## Finding the pressure at which KLaHf2O6 (P4/mmm) reaches a target maximum zone-centre phonon frequency without LO shift

For KLaHf2O6 (P4/mmm), the pressure is varied until the maximum zone-centre phonon frequency without LO shift comes to 798.67 cm⁻¹, within 2.00 cm⁻¹. The calculations use r2SCAN+D3(BJ)-ATM in the unnamed plane-wave code. Only the settings 0, 1.5, 3 and 6 GPa are available for runs.

At 0 GPa, the result is 789.66 cm⁻¹. The value from the first run, taken at a range limit, is under the target. The search continues on the one open side with 1.5 GPa, which gives 799.41 cm⁻¹. This matches the target within tolerance. Two runs in total.